**Setting the density of Zn2Cd3Hg2Te7 (R3m) by adjusting the biaxial strain in the (0001) plane**

I search for the biaxial strain in the (0001) plane at which the density of Zn2Cd3Hg2Te7 (R3m) comes to 6.05 g/cm³, accepting a deviation of 0.01 g/cm³. Each run is a PW91 calculation in SIESTA. The settings available to me are 0, +0.75, +1.5 and +2.25 %, and nothing in between.

I start at 0 %, which gives 6.21 g/cm³.

+0.75 % is the next setting I try, because the value is too high and stretching a crystal usually lowers its density. It yields 6.15 g/cm³.

I draw a straight line through the last two results. It meets the target near +2.00 %, so I run at +2.25 %, the closest setting, and get 6.03 g/cm³.

With the target between the values at +0.75 % and +2.25 %, I go to +1.5 % and find 6.09 g/cm³.

The target of 6.05 g/cm³ lies between the results for +1.5 % and +2.25 %, which are neighbouring settings, but neither result is within the tolerance. The closest is +2.25 %, with 6.03 g/cm³. A straight line between the two results reaches the target at about +2.00 %.